Which of 12 crystals that contain nickel has a mean nearest-neighbour distance of 2.58 Å, within 0.01 Å? Candidates are calculated one by one with SevenNet-0 in SevenNet 0.13.0.

Each candidate comes with a known mean atomic mass, as follows:

```json
[
  {"candidate": "MnNiRhSn", "structure": "F-43m", "mean atomic mass (u)": 83.81},
  {"candidate": "NiPdSiGe", "structure": "Pmc2_1", "mean atomic mass (u)": 66.46},
  {"candidate": "LiIn3Ni6Sb3", "structure": "P-6m2", "mean atomic mass (u)": 82.22},
  {"candidate": "NiCu2Ag", "structure": "I4/mmm", "mean atomic mass (u)": 73.41},
  {"candidate": "Ni2AuSn3", "structure": "P6_3/mmc", "mean atomic mass (u)": 111.75},
  {"candidate": "Ni2Pt3Ru", "structure": "C2/m", "mean atomic mass (u)": 133.95},
  {"candidate": "MnNi", "structure": "CsCl type", "mean atomic mass (u)": 56.82},
  {"candidate": "NiPdGe", "structure": "P-62m", "mean atomic mass (u)": 79.25},
  {"candidate": "MnFeNi", "structure": "P3m1", "mean atomic mass (u)": 56.49},
  {"candidate": "CoNiPd2Si8", "structure": "Pmmm", "mean atomic mass (u)": 46.26},
  {"candidate": "HfNi2", "structure": "cubic Laves", "mean atomic mass (u)": 98.63},
  {"candidate": "NiAs2O6", "structure": "P-31m", "mean atomic mass (u)": 33.84}
]
```

Among crystals that contain nickel, those with a higher mean atomic mass mostly have a larger mean nearest-neighbour distance, according to earlier results. The choice follows that. The first candidate is MnNi. Its mean nearest-neighbour distance comes out as 2.53 Å. Too low. A crystal with a higher mean atomic mass comes next: NiPdSiGe, at 66.46 u. It gives 2.38 Å. The result for NiPdSiGe moved away from the target, against the rule of thumb. Mean atomic mass is not all that counts. To bring the value up, the next candidate has a higher mean atomic mass: HfNi2 (98.63 u). It returns 2.58 Å. That matches 2.58 Å within the tolerance, so this is the crystal.